Among 10 films that contain zinc, we look for one with an ionisation energy of 5.5 eV, within 0.1 eV. The ionisation energy is calculated with r2SCAN+D3(BJ) in the unnamed plane-wave code for one candidate after another.

Earlier calculations give the following values of band gap for the candidates.

| candidate | crystal structure | film | band gap (eV) |
|---|---|---|---|
| Zn4CdTe4Se(100) | Imm2 | 4.3 Å | 2.706 |
| ZnCd2Se2S(100) | I-4m2 | 10.5 Å | 1.839 |
| MgZnO2(010) | C2/m | 6.0 Å | 1.539 |
| ZnO(100) | P4_2/mnm | 5.5 Å | 1.811 |
| ZnCN2(110) | I-42d | 12.4 Å | 3.493 |
| ZnP2(100) | Pna2_1 | 18.4 Å | 1.621 |
| NaScZn4N4(100) | P2/m | 17.3 Å | 1.199 |
| Zn2SiO4(010) | Pbam | 4.7 Å | 2.155 |
| MgZnHgTe3(100) | Imm2 | 11.2 Å | 1.566 |
| ZnAlInO4(11-20) | R3m | 6.6 Å | 2.387 |

A useful guide comes from earlier results for films that contain zinc. Those with a larger band gap mostly have a higher ionisation energy, so we pick candidates with this in mind. The first candidate is ZnCd2Se2S(100), and its ionisation energy comes out as 5.9 eV. The value lies above the target. Moving to a smaller band gap, we calculate MgZnO2(010), whose band gap is 1.539 eV, and get 5.0 eV. By a straight-line estimate, we want a band gap of about 1.706 eV. The remaining candidate closest to this is ZnP2(100), at 1.621 eV, and it gives 5.2 eV. Too low, then, and so the next candidate should have a larger band gap. We take ZnO(100) (1.811 eV) and find 5.5 eV. That is close enough to the target of 5.5 eV, so this crystal is our answer.